### Biaxial strain in the (0001) plane as a handle on the band gap of HfSeS (P3m1)

Using r2SCAN in VASP, we vary the biaxial strain in the (0001) plane for HfSeS (P3m1) until its band gap comes to 0.970 eV, within 0.007 eV. The structures used here come from an earlier relaxation with PBE+D3(BJ). Runs are possible only at the following settings: 0, +0.5, +1 and +1.5 %.

The search begins with a run at 0 %, which gives 0.871 eV. Starting from an extreme setting gave a value that is too low. That leaves settings on one side only, and the next run, with +0.5 %, gives 0.949 eV. That moved toward the target but not far enough. The next run, at +1 %, gives 0.982 eV. Between +0.5 % and +1 % the result crosses the target of 0.970 eV, yet neither setting is close enough. The best we can offer is +1 %, which gives 0.982 eV. Interpolating linearly between the two gives an estimate of about +0.82 %.

All of the runs mentioned so far are collected below in the order they were made.

| strain (%) | band gap (eV) |
|---|---|
| 0 | 0.871 |
| 0.5 | 0.949 |
| 1 | 0.982 |